# Searching crystals of the NiAs type for a wanted density

The task: among 11 crystals of the NiAs type, find a crystal with a density of 7.15 g/cm³, within 0.30 g/cm³. UPET 0.3.1 with PET-MAD-S 1.6 calculates one candidate after another.

The table below lists the mean atomic mass of each candidate, which is already known:

| candidate | mean atomic mass (u) |
|---|---|
| TiAs | 61.39 |
| SiGe | 50.36 |
| GaGe | 71.18 |
| RhBi | 155.94 |
| PtAs | 135.00 |
| TiO | 31.93 |
| NaCl | 29.22 |
| LiAg | 57.41 |
| VN | 32.47 |
| MgBi | 116.64 |
| AlSb | 74.37 |

Earlier results for crystals of the NiAs type guide the search. In these crystals, the density is mostly higher when the mean atomic mass is higher.

Starting with PtAs, we find a density of 12.63 g/cm³.

Since the value is too high, we choose LiAg, with a lower mean atomic mass of 57.41 u. The calculation gives 5.94 g/cm³.

A straight line through the last two results puts the target at a mean atomic mass of about 71.44 u. Among the crystals left, GaGe comes nearest with 71.18 u, and it gives 6.05 g/cm³.

This is too low, so the next candidate has a higher mean atomic mass: AlSb, with 74.37 u. It gives 5.28 g/cm³.

The value for AlSb moves the wrong way. Clearly the mean atomic mass is not all that counts. A higher mean atomic mass should raise the value, so we try MgBi (116.64 u) and find 7.01 g/cm³.

The crystal thus fulfils the condition, and the search ends after five runs.